Which of these 16 crystals that contain lutetium has a density of states near the Fermi level of 0.988 states/eV per atom? We accept anything within 0.090 states/eV per atom and check candidates one by one with PBE calculations in the unnamed plane-wave code.

From earlier calculations, we already know the mean nearest-neighbour distance of each candidate:

```
candidate     structure  mean nearest-neighbour distance (Å)
LuYTi2O6         P4/mmm                                2.094
Lu3PbS4           Pm-3m                                2.777
Lu8Te             P-62m                                3.227
LuAg2            I4/mmm                                3.009
LuHg          CsCl type                                3.165
LuGa3        Cu3Au type                                2.980
TmLuIn2         Heusler                                3.246
LuTiSi           P4/nmm                                2.769
LuNi2Ge2         I4/mmm                                2.499
ErLu            WC type                                3.499
LuHf            WC type                                3.246
LuNbSi2          Pmc2_1                                2.574
Lu3InS4           Pm-3m                                2.754
Lu3Sc5Se          P-62m                                3.030
LuAuSn     half-Heusler                                2.884
Lu2Sc6CN          Fm-3m                                2.501
```

For crystals that contain lutetium, earlier results suggest that a larger mean nearest-neighbour distance mostly goes with a higher density of states near the Fermi level. That tells us which candidate to try.

Starting with Lu3InS4, the density of states near the Fermi level is 0.332 states/eV per atom. This is below the target. The next crystal is LuGa3, whose mean nearest-neighbour distance of 2.980 Å is larger. It gives 0.381 states/eV per atom. As the result falls short of the target, LuHg, with a larger mean nearest-neighbour distance of 3.165 Å, is calculated next and gives 0.702 states/eV per atom. With the value below the target, TmLuIn2 is tried next for its larger mean nearest-neighbour distance of 3.246 Å. The result is 2.458 states/eV per atom. Too high. Lu8Te, whose mean nearest-neighbour distance is 3.227 Å, is smaller in mean nearest-neighbour distance and gives 1.007 states/eV per atom. That matches the target of 0.988 states/eV per atom, and we can stop after five runs.